Here's the question. At what biaxial strain in the (010) plane does the density of Na2CO3 (C2/m) reach 2.447 g/cm³, within 0.005 g/cm³? We answer it with PBE calculations in SIESTA. Runs are possible at 0, +1, +2 and +3 %. That's the full list.

At +3 %, the result is 2.343 g/cm³. That's our starting point. Right now we are too low. Here is the physics: stretching a crystal usually lowers its density. That points to +2 %. The result is 2.378 g/cm³. Draw a straight line through the last two runs. It hits the target at about 0.0 %. The nearest setting we can use is 0 %. There we get 2.449 g/cm³. That is inside the tolerance. We end the search after three runs.